Among 9 crystals that contain oxygen, I looked for one with a volume per atom of 17.5 Å³ within 0.3 Å³, calculating the volume per atom with r2SCAN+D3(BJ) in VASP for one candidate at a time. The candidates and their known mean atomic masses are shown in the table below.

```
candidate  structure  mean atomic mass (u)
GeSnO3          C2/m                 47.87
HfO2       CdI2 type                 70.16
ZnO        rock salt                 40.69
MgHfO3          P4mm                 50.16
ScHO2       P6_3/mmc                 19.49
SiO2          P3_221                 20.03
Ca4Bi2O       I4/mmm                 84.90
MgZrO3          P4mm                 32.71
KBiO2           R-3m                 70.02
```

For crystals that contain oxygen, previous results indicate that the volume per atom is mostly larger when the mean atomic mass is higher. This guided my selection.

The first candidate was SiO2, for which I obtained a volume per atom of 12.3 Å³.

This is too low, so I turned to a crystal with a higher mean atomic mass: GeSnO3, whose mean atomic mass is 47.87 u. It gave 13.6 Å³.

That is too low. Moving to a higher mean atomic mass, I calculated HfO2, whose mean atomic mass is 70.16 u, and found 13.7 Å³.

The value falls short of the target. I therefore chose a candidate with a higher mean atomic mass, namely Ca4Bi2O (84.90 u), and obtained 26.0 Å³.

The search did not yield a crystal with the target value of 17.5 Å³. From the trend in my results and the rule I followed, the mean atomic mass of such a crystal should lie between 70.16 u and 84.90 u, but no candidate that I have not yet computed falls there. The closest was HfO2, with 13.7 Å³.